We seek the biaxial strain in the (0001) plane at which Sb10Te3 (R-3m) attains a strain normal to the plane of 1.665 % to within 0.300 %, determining it through PBEsol calculations in VASP. It should be kept in mind that the available settings are limited to -3, -1.5, +1.5 and +3 %.

The opening run is made at +1.5 % and returns -1.596 %. The result so far was too low, and since a crystal that is stretched in a plane usually gets thinner across it, the next run used -3 %, which gave 3.788 %. On a linear estimate the target lies at about -1.2 %, and at -1.5 %, the nearest setting available, one obtains 1.785 %. Since this meets the target of 1.665 % within the tolerance, the search ended here, having required three runs in all.